Finding the biaxial strain in the (0001) plane that gives SnPb4Se5 (R-3m) a target volume per atom

Using PET-OMAD-S in UPET, we looked for the biaxial strain in the (0001) plane at which the volume per atom of SnPb4Se5 (R-3m) equals 28.104 Å³ to within 0.020 Å³. Only the settings -1, -0.5, 0, +0.5 and +1 % are available for runs, so the search is limited to these.

The search begins at 0 %, where the value is 28.024 Å³. Our current value is too low. Physics points the way here: stretching a crystal usually gives it more volume. Following that, we moved to +1 % and obtained 28.195 Å³.

Drawing a straight line through the last two results puts the target near +0.47 %, so we run at +0.5 %, the closest setting available, and get 28.108 Å³. That is close enough to the target of 28.104 Å³, and no further runs are needed.